**Selecting from cadmium-doped crystals by substitution energy**

For 11 cadmium-doped crystals, PBEsol calculations in the unnamed plane-wave code determine the substitution energy one crystal at a time until one matches 4.440 eV within 0.200 eV.

Earlier calculations supply these values of the distance to the site's neighbours for the candidates:

```json
[
  {"candidate": "AlCu", "crystal structure": "C2/m", "defect": "Cd-doped, cell of 30 atoms", "mean distance to neighbours (Å)": 2.78},
  {"candidate": "ScTlS2", "crystal structure": "P6_3/mmc", "defect": "Cd-doped, +1% biaxial strain in the (0001) plane, cell of 32 atoms", "mean distance to neighbours (Å)": 2.67},
  {"candidate": "InCuTe2", "crystal structure": "I-42d", "defect": "Cd-doped, cell of 32 atoms", "mean distance to neighbours (Å)": 2.80},
  {"candidate": "LiNi2P2", "crystal structure": "I4/mmm", "defect": "Cd-doped, cell of 25 atoms", "mean distance to neighbours (Å)": 2.92},
  {"candidate": "Ga6P5N", "crystal structure": "Cm", "defect": "Cd-doped, cell of 36 atoms", "mean distance to neighbours (Å)": 2.31},
  {"candidate": "LaGaO3", "crystal structure": "R-3c", "defect": "Cd-doped, cell of 30 atoms", "mean distance to neighbours (Å)": 2.15},
  {"candidate": "Ba2In2O5", "crystal structure": "Ima2", "defect": "Cd-doped, cell of 36 atoms", "mean distance to neighbours (Å)": 2.27},
  {"candidate": "AlPd", "crystal structure": "CsCl type", "defect": "Cd-doped, cell of 32 atoms", "mean distance to neighbours (Å)": 2.75},
  {"candidate": "Al", "crystal structure": "hcp", "defect": "Cd-doped, cell of 48 atoms", "mean distance to neighbours (Å)": 2.90},
  {"candidate": "InHgAsSe", "crystal structure": "R3m", "defect": "Cd-doped, cell of 28 atoms", "mean distance to neighbours (Å)": 2.61},
  {"candidate": "Mg3Zn2O5", "crystal structure": "I4/mmm", "defect": "Cd-doped, cell of 50 atoms", "mean distance to neighbours (Å)": 2.25}
]
```

Earlier results for cadmium-doped crystals show that those with a larger distance to the site's neighbours mostly have a lower substitution energy. This guides the choice among the candidates.

1. First, we calculate Cd-doped AlCu and obtain 0.541 eV.
2. The result falls short of the target. We pick Cd-doped Mg3Zn2O5, with a smaller distance to the site's neighbours of 2.25 Å, and obtain 3.994 eV.
3. From a straight line through the last two points, the target lies at a distance to the site's neighbours near 2.18 Å. The nearest remaining crystal, Cd-doped LaGaO3 at 2.15 Å, returns 4.562 eV.

The result falls within the tolerance of the target, so this crystal is the one sought, found after three runs.